For AlAs (zinc blende), we vary the pressure until the elastic constant C11 matches 113.3 GPa to within 1.0 GPa, calculated with PBEsol in Quantum ESPRESSO. Calculations are available only at 0, 1.5, 3, 4.5 and 6 GPa.

The first run, at 0 GPa, gives 108.1 GPa. The opening run at the edge of the range produced a value that is too low. With one side excluded, the search continues at 1.5 GPa, which yields 114.0 GPa. This lies within the tolerance, and the search ends after two runs.